Finding the share of S replaced by Te that sets the lattice parameter b of Cd6SeS5 (Cm)

This search determines the share of S replaced by Te that brings the lattice parameter b of Cd6SeS5 (Cm) to 4.6177 Å (tolerance 0.0200 Å). Each run is a PET-OMat-S calculation in UPET 0.3.1. Runs are available only at 0, 40, 60, 80 and 100 %.

At 0 %, the starting point, the result is 4.2347 Å. A run at one limit of the range gave a value that is too low. The search can only move inward from there. Next comes 40 %, with a result of 4.3887 Å. The last two results, joined by a straight line, point to about 99 %. We run the nearest available setting, 100 %, and obtain 4.6301 Å. The result matches the target of 4.6177 Å within the tolerance, so the search stops after three runs.